## Finding the right share of Se replaced by Te for a chosen lattice parameter b in HfSeS (single layer)

We look for the share of Se replaced by Te that gives HfSeS (single layer) a lattice parameter b of 11.205 Å, within 0.020 Å. Each run is a MACE-MPA-0 calculation in MACE. Runs were possible at a fixed set of settings only. These were 0, 33.3, 50, 83.3 and 100 %.

The first run is at 50 %. It gives 11.293 Å. That is too high. One run does not show which way to go, so we try 100 %. It gives 11.454 Å. A linear estimate puts the target at roughly 23 %. We try 33.3 %, the nearest setting, and get 11.238 Å. Right direction, too small a step. At 0 %, further on, the result is 11.159 Å. So the search stops here. The results for 0 % and 33.3 %, which are neighbours, enclose 11.205 Å. Still, neither is within the tolerance. The closer result belongs to 33.3 %: 11.238 Å. A straight line between the two would meet the target at about 19 %.